For MoTe2 (single layer), the aim is an ionisation energy of 5.254 eV, within 0.009 eV, and the quantity to be varied is the biaxial strain in its plane. The calculations were carried out at the r2SCAN level in GPAW 26.7.0. Calculations are, however, available only at 0, +1.2, +2.4 and +3.6 %, so the answer must be drawn from these settings alone.

Starting at +2.4 %, one obtains 5.196 eV. As the value is below the target and the direction is not yet known, a second point is taken at 0 %, giving 5.074 eV. A straight line through the last two runs reaches the target at about +3.5 %. The nearest available setting is +3.6 %, which gives 5.260 eV. This falls within the tolerance, and the search concludes after three runs.